I ran PET-OMAD-S in UPET to find the strain along [0001] under uniaxial stress at which AlGaIn2Sn8P4 (P-6m2) reaches a volume per atom of 23.541 Å³. The tolerance was 0.008 Å³. I can only run it at -1.5, -0.75, 0, +0.75 and +1.5 %.

At 0 %, the first result is 23.491 Å³. Right now the value is too low. Since stretching a crystal usually gives it more volume, I moved to +1.5 %. The value there is 23.556 Å³. Since the target falls between 0 % and +1.5 %, I tried +0.75 %. That gives 23.517 Å³. I ran out of settings to try. The target of 23.541 Å³ is bracketed by +0.75 % and +1.5 %, which sit next to each other. Neither result is close enough. The best available is +1.5 %, at 23.556 Å³. Drawing a straight line between the two results, the target would fall at about +1.21 %.